**FeNi2Pd (R3m): matching a target Fermi velocity by adjusting the strain along [0001] under uniaxial stress**

For FeNi2Pd (R3m), we look for the strain along [0001] under uniaxial stress at which the Fermi velocity comes to 3.082 ×10⁵ m/s within 0.010 ×10⁵ m/s. All runs use r2SCAN and are done in VASP. Runs can be done at -3, -2, -1 and 0 %, but not at any setting in between or beyond.

Our starting point is -2 %, which gives 3.144 ×10⁵ m/s. We are above the target, and with only one run we cannot say which way to go. Trying 0 % gives 3.285 ×10⁵ m/s. A linear estimate from the last two runs points to about -2.9 %. We use -3 %, the nearest setting we can run, and obtain 3.079 ×10⁵ m/s. That falls close enough to 3.082 ×10⁵ m/s, and the search is done.